### Choice of pressure to reach a specified volume per atom for Sn (hcp)

For Sn (hcp), the pressure is sought at which the volume per atom equals 26.123 Å³ within 0.100 Å³. The search uses PBE as implemented in VASP 6.6.1. The set of permitted settings is limited to 0, 1.5, 3 and 4.5 GPa, and any run must use one of these.

The search begins at 0 GPa, where the value is 27.705 Å³.
It is known that pressure lowers the volume per atom. With the present value too high, the search therefore moves to 3 GPa, which returns 26.163 Å³.
This falls within tolerance, so the search is complete after two runs.